The task: find one of 12 crystals that contain germanium whose density of states near the Fermi level is 0.08 states/eV per atom, within 0.02 states/eV per atom. We calculate candidates one by one with vdW-DF-cx in VASP 6.6.1. We take the structures as relaxed with PBEsol. Each candidate comes with a known mean atomic mass, listed below.

```
candidate          mean atomic mass (u)
ZnSi2GeN4 (I-4)                   31.28
Si4Ge3C (Amm2)                    42.78
MnCoGe2 (C2/m)                    64.78
Si2GeC (R3m)                      35.20
GeBiTe2 (R-3m)                   134.20
MnCr2CoGe2 (P3m1)                 60.52
MnFe2CoGe2 (P3m1)                 61.80
TiGe2 (Fddd)                      64.38
CaGeBN (P4/nmm)                   34.38
CoPdGe2 (P2_1)                    77.65
Ti2Si3Ge (C2)                     42.10
NiRuGe4 (R-3m)                    75.05
```

Among crystals that contain germanium, a higher mean atomic mass mostly goes with a higher density of states near the Fermi level, as earlier results show. This guides our next pick. We start with CoPdGe2. The result is 0.51 states/eV per atom. This is too high. So we pick a crystal with a lower mean atomic mass: ZnSi2GeN4, with 31.28 u. It gives 0.08 states/eV per atom. This is within the tolerance of the target, and the search stops after two runs.